To find which of 13 crystals that contain titanium reaches a maximum zone-centre phonon frequency without LO shift of 245.18 cm⁻¹ to within 20.00 cm⁻¹, candidates were calculated in turn using MACE-MPA-0 as implemented in MACE. The candidates and their volume per atom, as known from earlier calculations, are set out below.

```
candidate           volume per atom (Å³)
YTiAl2O6 (R32)                       9.9
Ti3Al2Cu2 (I4mm)                    14.9
TiPt3 (Cu3Au type)                  15.3
Ti2AlAs (Imm2)                      16.5
TiMn4Al8 (I4/mmm)                   14.2
Mg2TiO4 (P-3m1)                     11.7
HfTiSiGe (P2_1/m)                   16.6
ZrHfTiO6 (Imm2)                     10.6
Ti4Cr4CN7 (Amm2)                     8.9
TiNbV2O8 (C2/m)                     11.1
BaHfTiSnO6 (F-43m)                  13.6
HfTiV2O8 (P2)                       12.3
LuYTi2O6 (P4/mmm)                   11.7
```

Among crystals that contain titanium, a larger volume per atom has in earlier results mostly gone with a lower maximum zone-centre phonon frequency without LO shift, which served as a guide in choosing the next candidate.

A calculation for TiNbV2O8, the first candidate, yields 670.91 cm⁻¹.

The value being too high, the search turns to Ti2AlAs, which has a larger volume per atom (16.5 Å³). Its calculated value is 254.83 cm⁻¹.

Its result meets the target of 245.18 cm⁻¹ within the tolerance, which identifies it as the crystal sought.